This section seeks the uniaxial strain along z that brings the band gap of BN (wurtzite) to 5.03 eV within 0.01 eV, using a series of LDA calculations in the unnamed plane-wave code. The set of settings at which calculations were possible is limited to -3, -2.4, -1.8, -0.6 and 0 %.

Calculated at 0 %, the value is 4.93 eV. A value that is too low at an extreme setting leaves only one direction open. Accordingly, -0.6 % was examined next, and it gave 4.95 eV. A straight line through the last two results reaches the target at about -3.00 %. The nearest available setting is -3 %, which gives 5.07 eV. Drawing a straight line through the two most recent results suggests about -2.20 %. The run is therefore made at -2.4 %, the nearest available setting, and yields 5.03 eV. The target is thus reached within the tolerance, and the search ends here.

The following table gathers the runs described in this section, listed in the order in which they were performed.

```
strain (%)  band gap (eV)
0                    4.93
-0.6                 4.95
-3                   5.07
-2.4                 5.03
```